### Which of the crystals that contain titanium has the maximum zone-centre phonon frequency without LO shift I am after

Goal: among 10 crystals that contain titanium, one with a maximum zone-centre phonon frequency without LO shift of 486.71 cm⁻¹, within 10.00 cm⁻¹. I run SevenNet-l3i5 in SevenNet 0.13.0 on the candidates one after the other.

Candidates with their mean atomic mass, known in advance:

| candidate | structure | mean atomic mass (u) |
|---|---|---|
| SrLa2TiO6 | R32 | 50.9 |
| TiMoN2 | Pmm2 | 43.0 |
| Ti2SnPb3O9 | P4/mmm | 65.3 |
| Ca2TiMoO6 | Fm-3m | 32.0 |
| La2TiMnS6 | Fm-3m | 57.3 |
| HfTi2O6 | C222 | 41.1 |
| TiMoC | R3m | 51.9 |
| SrHfTiSnO6 | Pmm2 | 52.9 |
| Zr2HfTiN2 | Pm | 72.8 |
| TiMo3CN3 | P3m1 | 48.7 |

Among crystals that contain titanium, a higher mean atomic mass has mostly gone with a lower maximum zone-centre phonon frequency without LO shift in earlier results, so I let that guide the choice.

I started with HfTi2O6 and got 959.86 cm⁻¹. The result is above the target, so I picked Zr2HfTiN2, with a higher mean atomic mass of 72.8 u. Result: 489.41 cm⁻¹. That matches 486.71 cm⁻¹ within tolerance, so I have my crystal.